Tuning the band gap of CsPbBr3 (cubic perovskite) by share of Br replaced by Cl

This section locates, by PBEsol calculations in GPAW 26.7.0, the share of Br replaced by Cl for which the band gap of CsPbBr3 (cubic perovskite) equals 1.38 eV within 0.01 eV. Calculations are available only at 0, 33.3, 66.7 and 100 %.

The calculation at 66.7 %, the starting point, gives 1.45 eV. The result lies above the target. To establish the direction, a second run at 100 % is needed, and it gives 1.76 eV. The direction of the last step was wrong. The run at 33.3 %, on the opposite side, yields 1.41 eV. Since the last step approached the target without reaching it, we go further, to 0 %, and obtain 1.38 eV. With this, the search for 1.38 eV is complete after four runs.